For AlInO3 (R32), the aim is to find the biaxial strain in the (10-10) plane at which the band gap comes to 3.151 eV within 0.010 eV. Calculations with rSCAN, carried out in VASP, settle the matter. The geometries on which these values rest were obtained earlier by relaxation with PBEsol. At our disposal are runs at the settings -2, -1, 0, +1 and +2 % and at no others, and it is within this set that the answer has to be found.

Starting at 0 %, one obtains 3.253 eV. Being too high, this calls for a change of setting, but its direction cannot be told from one run. A second run at −2 % gives 3.310 eV. Since the last change took the result further from the target, the next setting, +1 %, lies on the opposite side. It yields 3.158 eV. The result falls within the tolerance of the target, and the search is complete after three runs.